This search targets a transverse speed of sound of 2.12 km/s, within 0.08 km/s, among 15 crystals that contain strontium. Each candidate is calculated separately with PBE in VASP. Known values of mean atomic mass for the candidates are as follows.

| candidate | structure | mean atomic mass (u) |
|---|---|---|
| SrSnO3 | cubic perovskite | 50.9 |
| Sr2Ta2O7 | Fd-3m | 59.0 |
| SrPbF4 | R-3m | 61.8 |
| Sr2ZrSnO6 | P4/mmm | 48.1 |
| SrSi2 | CdI2 type | 47.9 |
| Sr2Li2AsP | Pmm2 | 49.2 |
| Sr2GaSbO6 | P4/mmm | 46.3 |
| Sr2ScTaO6 | C2/m | 49.7 |
| SrCuN | P6_3/mmc | 55.1 |
| SrCa3 | Cu3Au type | 52.0 |
| SrTiO3 | cubic perovskite | 36.7 |
| SrLi3InTe4 | P-43m | 81.5 |
| Sr4H4BrCl3 | I4mm | 45.1 |
| SrCl2 | fluorite | 52.8 |
| BaSrZrTiO6 | Pmmm | 46.0 |

Prior data on crystals that contain strontium link a higher mean atomic mass with a lower transverse speed of sound in most cases. This relation directs the search.

We start with SrLi3InTe4, which gives 1.43 km/s. The result falls short of the target. We turn to SrPbF4, whose mean atomic mass is lower at 61.8 u, and obtain 2.13 km/s. After two runs, this crystal is identified as the one sought.